To find the thickness of a film with (110) faces at which CdO (rock salt) attains a surface energy of 1.240 J/m², within 0.005 J/m², we performed a series of SevenNet-l3i5 calculations with SevenNet. Since runs are possible only at 5.1, 10.1, 15.2 and 20.3 Å, the answer is restricted to these values.

Starting at 20.3 Å, we obtain 1.136 J/m². The opening run used an extreme setting and fell short of the target. This left settings on only one side to test, so 15.2 Å was tried next and yielded 1.139 J/m². The direction of the last step was correct, but its size was insufficient. A run further along, at 10.1 Å, gives 1.141 J/m². Because the value moved towards the target but fell short, we went on to 5.1 Å, where the calculation yields 1.243 J/m². This is close enough to the target of 1.240 J/m² to fall within the tolerance, which ended the search.